## Finding the biaxial strain in the (0001) plane that gives ZnGeN2 (R-3m) a chosen mean nearest-neighbour distance

At which biaxial strain in the (0001) plane does the mean nearest-neighbour distance of ZnGeN2 (R-3m) come to 2.1402 Å? The tolerance is 0.0030 Å. To answer this, I ran PBE calculations in CP2K. The set of possible settings is -2.4, -1.2, 0, +1.2 and +2.4 %, and no others can be run.

A first run is made at 0 %. It gives 2.1125 Å. So far the result is too low. Since stretching a crystal usually moves its atoms apart, the next setting should be +1.2 %. The run with +1.2 % gives 2.1268 Å. I drew a straight line through the last two results. It meets the target at about +2.3 %. The nearest setting is +2.4 %, which gives 2.1414 Å. The target of 2.1402 Å is met within the tolerance. The search took three runs.